We want to find the share of P replaced by As at which AlP (zinc blende) has a mean nearest-neighbour distance of 2.376 Å, to within 0.003 Å, using PBEsol calculations in the unnamed plane-wave code. Calculations are available only at the following settings: 0, 25, 50, 75 and 100 %.

The first run, at 100 %, gives 2.457 Å.

Starting at the limit of the range, the first run gave too high a value. The remaining settings all lie on one side of it. Of these, 75 % comes next. Its run gives 2.414 Å.

From a linear estimate based on the last two runs, the target should be reached near 53 %. The closest setting we can use is 50 %, and it yields 2.399 Å.

Following a straight line through the previous two results leads to about 12 %, so the next run is at 0 %. It gives 2.369 Å.

With the target enclosed by the results at 0 % and 50 %, we choose 25 % between them and obtain 2.384 Å.

The search ends without a match. The target of 2.376 Å lies between the results for 0 % and 25 %, two neighbouring settings, yet neither is close enough. Of the two, 0 % comes nearest, with 2.369 Å. Interpolating linearly between them places the target at roughly 12 %.